Candidates from crystals of space group P6_3/mmc that contain oxygen for a required band gap

Using PBE in VASP, calculate the band gap of 12 crystals of space group P6_3/mmc that contain oxygen one by one until one comes to 3.442 eV within 0.100 eV. The candidates and their formation energies, known from earlier runs:

| candidate | formation energy (eV/atom) |
|---|---|
| YVO3 | −2.874 |
| Ba3SrNb2O9 | −2.944 |
| NaCoO2 | −1.318 |
| LaAlO3 | −3.098 |
| InFeO3 | −1.351 |
| BaSrMn2O6 | −2.258 |
| YGaO3 | −2.728 |
| AuPbO2 | −0.623 |
| InNiO3 | −1.133 |
| LaGaO3 | −2.615 |
| GaPbO2 | −0.885 |
| Zn2Ga2O5 | −1.619 |

In earlier results for crystals of space group P6_3/mmc that contain oxygen, a smaller band gap was mostly found together with a higher formation energy. This steers the choice.

1. First candidate: InFeO3, band gap 0.000 eV.
2. The value is too low, so the next pick has a lower formation energy. Ba3SrNb2O9, with −2.944 eV/atom, gives 3.411 eV.

Match found: this is the crystal that was looked for. Search closed.